# Choice of biaxial strain in the (001) plane for a set density of WMoSe4 (Pmma)

Which biaxial strain in the (001) plane gives WMoSe4 (Pmma) a density of 8.110 g/cm³? The tolerance is 0.010 g/cm³. Runs with r2SCAN+D3(BJ) in the unnamed plane-wave code settle this. Only the settings -0.5, 0, +0.5 and +1 % are available for runs.

A first calculation at 0 % yields 8.041 g/cm³. The result up to now is too low. The relevant fact is that stretching a crystal usually lowers its density. This points toward −0.5 %. At −0.5 % the value is 8.109 g/cm³. This lies within the tolerance, and the search ends.